### Al2SbAs (P3m1): finding the share of As replaced by P that gives the wanted lattice parameter c

To find the share of As replaced by P at which the lattice parameter c of Al2SbAs (P3m1) comes to 6.8468 Å (within 0.0070 Å), I ran r2SCAN calculations in the unnamed plane-wave code. Keep in mind that calculations could only be done for 0, 33.3, 66.7 and 100 %.

A first run at 66.7 % yields 6.8237 Å. Since the value is too low and a single point gives no direction, I tried 33.3 % next, which gives 6.8608 Å. No setting hits the target. The target of 6.8468 Å lies between the results for 33.3 % and 66.7 %, two neighbouring settings, but neither is within tolerance. The closest is 33.3 % at 6.8608 Å, and a straight line between the two results reaches the target at about 46 %.